Here 11 crystals that contain bismuth are searched for an elastic constant C12 of 72.7 GPa, within 2.0 GPa. PBE runs in VASP 6.6.1 take them one after another. Known from earlier calculations, the volume per atom values of the candidates are as follows.

| candidate | structure | volume per atom (Å³) |
|---|---|---|
| Al4BiSb3 | P-4m2 | 30.96 |
| NaBiF4 | R-3m | 15.69 |
| HgBi2 | P6/mmm | 30.88 |
| BaLiBi | P-62m | 34.37 |
| RbLi6BiO6 | R-3m | 11.23 |
| Li2AgBi | Heusler | 18.99 |
| NiPdBi2 | P-3m1 | 21.60 |
| AuBi2 | fluorite | 29.58 |
| InBi | wurtzite | 40.16 |
| CaMg2Bi2 | P-3m1 | 30.80 |
| AlBiO3 | cubic perovskite | 10.87 |

The choice rests on earlier results for crystals that contain bismuth. There, the elastic constant C12 is mostly lower where the volume per atom is larger. First up: HgBi2. Result: 41.8 GPa. Below target, so NiPdBi2 is chosen for its smaller volume per atom of 21.60 Å³. It yields 72.6 GPa. The search ends here, after two runs. This crystal is the one sought.